Number of layers and the band gap of SnSeS (P3m1)

LDA calculations in GPAW locate the number of layers that gives SnSeS (P3m1) a band gap of 0.69 eV, within 0.02 eV. A prior PBE+D3(BJ) relaxation fixes the structures used here. We can run calculations only at 1, 2, 3 and 4 layers.

The search begins at 4 layers, which gives 0.41 eV. The first run takes the outermost setting and undershoots the target. With settings available on one side only, 2 layers comes next and produces 0.69 eV. That result meets the tolerance, and the search ends after two runs.